# Target volume per atom of TiFe2O5 (Cmcm): determination of the required strain along [100] under uniaxial stress

For TiFe2O5 (Cmcm), the strain along [100] under uniaxial stress giving a volume per atom of 10.985 Å³ within 0.008 Å³ is located with rigid-ion Morse calculations in LAMMPS. Only -3, -1.5, 0, +1.5 and +3 % are supported as settings for new runs.

The calculation at 0 % yields 11.051 Å³. It is known that stretching a crystal usually gives it more volume. With the current value too high, −3 % was therefore chosen next, and 10.984 Å³ was obtained. The target of 10.985 Å³ is thus met within the tolerance, and the search is concluded after two runs.